Tuning the reflectance at 589 nm of Zr2PtS6 (P-31m) by biaxial strain in the (0001) plane

The biaxial strain in the (0001) plane giving a reflectance at 589 nm of 30.73 % ± 0.10 % for Zr2PtS6 (P-31m) is sought. Runs are made with HSE06+D3 in VASP 6.6.1. The available settings are limited to -1, 0, +1 and +2 %.

A first run at 0 % gives 31.66 %. Above target. To learn the direction, +2 % is tried next: 30.16 %.

The last two runs, joined by a straight line, put the target near +1.2 %. At +1 %, the nearest available setting, 30.77 % is obtained. This falls within the tolerance, so no further settings were tried.